This search looks for the pressure that brings the lattice parameter a of CaS (rock salt) to 5.64 Å, to within 0.01 Å, using PBE+D3 calculations in VASP. Only the settings 0, 1, 2 and 3 GPa are supported for runs.

The initial run is made at 0 GPa and gives 5.67 Å. The current value is too high. Since pressure usually shortens the lattice parameters, the next run uses 1 GPa, which gives 5.64 Å. This value is close enough to the target, and the search stops here.